This search looked among 13 crystals that contain germanium for one with a Fermi velocity of 3.003 ×10⁵ m/s, within 0.200 ×10⁵ m/s, calculating one candidate after another with PBEsol in CP2K. These calculations used structures relaxed previously with r2SCAN. For all candidates the mean atomic mass was known in advance:

```
candidate    structure  mean atomic mass (u)
Ta2SiGe           Pmmm                115.65
HfTiSiGe          Cmm2                 81.77
TiVSiGe           Cmm2                 49.88
Ti2SiGe           Pmmm                 49.11
Ta2AlGe           Immm                115.38
RhGe          wurtzite                 87.77
RhGe       zinc blende                 87.77
SrAlGe           P-6m2                 62.41
LiPd2Ge        Heusler                 73.10
TiNbSiGe          Cmm2                 60.37
Ta2GeC            Immm                111.64
W2GeC             R-3m                113.08
Ta2SiGe           Immm                115.65
```

Previous results for crystals that contain germanium indicated that the Fermi velocity mostly rose with the mean atomic mass, those with a higher mean atomic mass having a higher Fermi velocity. The search followed this.

For Ta2SiGe (Pmmm), the first candidate, the Fermi velocity came out as 7.650 ×10⁵ m/s.

The result was too high. Next came TiVSiGe, with a lower mean atomic mass of 49.88 u, which gave 3.071 ×10⁵ m/s.

This was the crystal that was sought, and the search stopped after two runs.